## A screen of crystals that contain indium for a chosen band gap

Among 10 crystals that contain indium, we look for one whose band gap comes to 2.5 eV, with a tolerance of 0.1 eV. We compute the band gap candidate by candidate, using AM05 in VASP. The calculations use crystal structures that we relax beforehand with PBEsol. Before the search, we collect the known mean atomic mass of every candidate in a table.

```
candidate            mean atomic mass (u)
ScAlGa4In2Se12 (P1)                    76
ScZnInO4 (R3m)                         41
Ga3In2N5 (R3m)                         51
SrMgInAg (I4/mmm)                      84
Sc3Ga2InN6 (P3m1)                      39
Ga3In2As5 (R3m)                        81
AlGaIn2O6 (R3)                         42
AlInO3 (R3c)                           38
Ga2In2As3N (Pm)                        76
AlGaIn2O6 (Cm)                         42
```

For crystals that contain indium, earlier results link a higher mean atomic mass to a smaller band gap in most cases, and this guides the choice.

We begin the search with Ga3In2As5. Its band gap comes out as 0.0 eV. The value falls short of the target. We therefore try AlInO3, which has a lower mean atomic mass of 38 u, and obtain 2.5 eV. The search stops here, after two runs, because this crystal meets the target closely enough.